Among 9 crystals of four elements, one with a band gap of 0.4 eV within 0.1 eV is sought. Candidates are calculated one after the other with PBEsol using Quantum ESPRESSO 7.5.

The mean atomic mass of each candidate is already known and is listed in the following table.

```
candidate    structure  mean atomic mass (u)
Zr3Hf3C4N2        P321                 73.77
Zn4PbSeS4          R3m                 67.59
CaLi2SiO4        I-42m                 18.25
Al2Ga5Sb4P3        R3m                 70.18
La2HfZnO6        Fm-3m                 61.77
ZrHf2SiO8         Cmmm                 50.36
MgZnPb2Sb4         I-4                123.89
GeSnPbC           P3m1                102.64
BaCaCu4O4        I-4m2                 49.56
```

As earlier results for crystals of four elements show, those with a higher mean atomic mass mostly have a smaller band gap, and this relationship informs the order in which candidates are examined.

The first candidate is GeSnPbC, with a band gap of 0.0 eV. Since the result falls short of the target, the next candidate is chosen with a lower mean atomic mass. This is Al2Ga5Sb4P3, with a mean atomic mass of 70.18 u, and its calculation yields 0.0 eV. To raise the result, a candidate with a lower mean atomic mass is selected, namely La2HfZnO6 (61.77 u). It yields 1.8 eV. The straight line defined by the last two results reaches the target at a mean atomic mass of approximately 68.31 u. The next calculation is therefore made for Zn4PbSeS4, whose mean atomic mass of 67.59 u is closest, and gives 0.4 eV. The result matches the target of 0.4 eV within the tolerance, so this crystal is identified as the one sought.